**Finding the number of layers that gives GaInSe2 (Cm) a chosen band gap**

Our aim is a band gap of 1.928 eV for GaInSe2 (Cm), within 0.030 eV, by choosing the number of layers. We find the right setting through HSE06@PBE calculations done with GPAW. All structures had first been relaxed with r2SCAN+D3(BJ), and the calculations were then done on those structures. Only the following settings can be computed: 1, 2, 3 and 4 layers.

At 4 layers, the first calculation yields 1.651 eV. Since the first run sat at an extreme setting and gave too low a value, only one direction is left to search. The next run used 2 layers. It gave 1.948 eV. That lies close enough to the target of 1.928 eV, and the search is complete after two runs.